## Screening films that contain gallium for a target ionisation energy

The question addressed here is which of 12 films that contain gallium has an ionisation energy of 5.430 eV, within 0.040 eV. The ionisation energy is calculated with PBE in VASP 6.6.1, one candidate at a time. Earlier calculations provide the mean nearest-neighbour distance for each candidate, as given in the following table.

| candidate | crystal structure | film | mean nearest-neighbour distance (Å) |
|---|---|---|---|
| Al3Ga2SbAs4(11-20) | R3m | 8.2 Å | 2.4869 |
| Ga2SbP(11-20) | P3m1 | 6.2 Å | 2.4399 |
| Ga3SbP2(110) | – | 12 Å, Sb at the surface | 2.3964 |
| Ga2InP3(110) | Cmc2_1 | 11.7 Å | 2.3813 |
| Ga2AsN(11-20) | P3m1 | 7.3 Å | 2.0544 |
| Ga2In3As4P(11-20) | R3m | 8.4 Å | 2.5222 |
| AlGa4As5(11-20) | R3m | 8.1 Å | 2.4686 |
| AlGaO3(001) | C2/m | 5.6 Å | 1.8876 |
| AlGa2InAs4(11-20) | R3m | 4.1 Å | 2.4548 |
| InGaZnO4(11-20) | R3m | 8.4 Å | 1.9706 |
| Ga2PN(11-20) | P3m1 | 3.6 Å | 1.9598 |
| AlGaAsN(11-20) | P3m1 | 5.4 Å | 2.0154 |

In earlier results for films that contain gallium, the mean nearest-neighbour distance and the ionisation energy mostly move in opposite directions: a larger mean nearest-neighbour distance goes with a lower ionisation energy. This is used to select candidates.

1. A first calculation for Ga2SbP(11-20) yields 5.011 eV.
2. As the value falls short of the target, the next candidate is chosen with a smaller mean nearest-neighbour distance. This is Ga2InP3(110) (2.3813 Å), which yields 5.285 eV.
3. Since the value is too low, a candidate with a smaller mean nearest-neighbour distance follows, namely Ga2AsN(11-20) with 2.0544 Å. The calculation gives 4.974 eV.
4. The result for Ga2AsN(11-20) moved away from the target, contrary to the rule of thumb, so the mean nearest-neighbour distance is evidently not the only factor. The search continues. With the value too low, Ga2PN(11-20) is chosen next for its smaller mean nearest-neighbour distance of 1.9598 Å. Its result is 5.427 eV.

This crystal is therefore the one sought, and the search ends.